Which of 15 crystals of space group Imma has a Young's modulus of 197.1 GPa, within 10.0 GPa? The Young's modulus is calculated for one candidate at a time with PBEsol in the unnamed code. From earlier calculations, the candidates have the following volumes per atom.

```
candidate,volume per atom (Å³)
LiTaTeO6,14.9
Ca3SiSe,29.9
TiTaW,16.6
MgCoGeO4,10.3
AlCuMo,13.3
PtSnS4,21.9
LuCoRh,15.3
Si2Sn,24.3
InRuPb,22.1
AlCuW,13.2
MgGaInO4,11.6
WSnS4,22.3
LiInTe2,26.2
LaLuZr2O7,13.3
WMoSi4,13.3
```

For crystals of space group Imma, earlier results indicate that the Young's modulus mostly falls as the volume per atom rises: a larger volume per atom usually means a lower Young's modulus. This informs the selection.

The first calculation, of LuCoRh, yields 157.0 GPa. Too low, so the search turns to a smaller volume per atom, choosing AlCuW (13.2 Å³), which gives 330.4 GPa. From the last two results, a linear estimate gives a volume per atom of about 14.8 Å³. The closest candidate left is LiTaTeO6 (14.9 Å³), which gives 201.7 GPa. The search ends here, as this crystal fulfils the requirement.